Finding a target bulk modulus in crystals of three elements

This search covers 10 crystals of three elements. The target is a bulk modulus of 64 GPa, within 7 GPa, and each candidate gets its own PET-OMat-S run in UPET.

We already have the volume per atom of every candidate from earlier calculations. The table shows them.

```
candidate	volume per atom (Å³)
Ti3VSi8 (Amm2)	14.049
Zn4HgS5 (R3m)	21.431
Si3Ge2C (P3m1)	17.737
Al3PN2 (Imm2)	13.329
Si5PbN8 (R-3m)	9.617
Co2BrN (P3m1)	14.213
NbW2C3 (P6_3/mmc)	12.570
FeNi2Mo (P4/mmm)	12.239
MgHg2S3 (Imm2)	25.557
Fe9Co5Ni2 (P4/mmm)	11.513
```

We use a trend from earlier results for crystals of three elements: where the volume per atom is larger, the bulk modulus is mostly lower. We start with Si3Ge2C, which gives 89 GPa. This is too high, so we pick a crystal with a larger volume per atom: Zn4HgS5, at 21.431 Å³. It gives 64 GPa. Zn4HgS5 gives 64 GPa, close enough to 64 GPa. Total: two runs.